Adjusting the thickness of a film with (001) faces to obtain a target work function for TiRuSi (Pnma)

We searched for the thickness of a film with (001) faces that brought the work function of TiRuSi (Pnma) to 3.906 eV, within 0.020 eV, using PBE calculations performed with VASP. The grid of settings comprised 3.6, 7.2, 10.9 and 14.5 Å only.

A first calculation was made at 10.9 Å and gave 3.622 eV. A second run was needed to determine the direction, because the value was too low. At 7.2 Å it gave 3.629 eV. The last step had moved in the right direction but not far enough, so the next run was made further on, at 3.6 Å. It gave 3.910 eV. The result met the target of 3.906 eV within the tolerance, so no further runs were made.

The table below lists the complete set of runs, ordered as they were carried out.

```
thickness (Å)	work function (eV)
10.9	3.622
7.2	3.629
3.6	3.910
```